Identifying a crystal with a prescribed longitudinal speed of sound among crystals of space group Cm

Among 10 crystals of space group Cm, one with a longitudinal speed of sound of 8.37 km/s within 0.20 km/s is sought. Candidates are calculated one after the other with PBE using the unnamed plane-wave code. Values of the mean nearest-neighbour distance, obtained in earlier calculations, are available for all candidates and are given below.

| candidate | mean nearest-neighbour distance (Å) |
|---|---|
| TaNb2N3 | 2.2228 |
| Sn4Te2SeS5 | 2.6728 |
| ZnCd2HgSe4 | 2.5852 |
| GaAlN2 | 1.9190 |
| W2MoN3 | 2.1662 |
| GaAlSb2 | 2.6888 |
| GaIn2N3 | 2.0560 |
| YAlGaN3 | 1.9807 |
| Ga4In2As3P3 | 2.4510 |
| Al4SbAs2P | 2.4579 |

Among crystals of space group Cm, a larger mean nearest-neighbour distance has generally been found to accompany a lower longitudinal speed of sound in earlier results. The selection of candidates is guided accordingly.

The search begins with W2MoN3, for which the calculation gives 6.49 km/s.

To raise the result, a candidate with a smaller mean nearest-neighbour distance is selected, namely GaAlN2 (1.9190 Å). It yields 8.47 km/s.

The deviation from the target lies within the tolerance. This crystal is accordingly the one sought, found after two runs.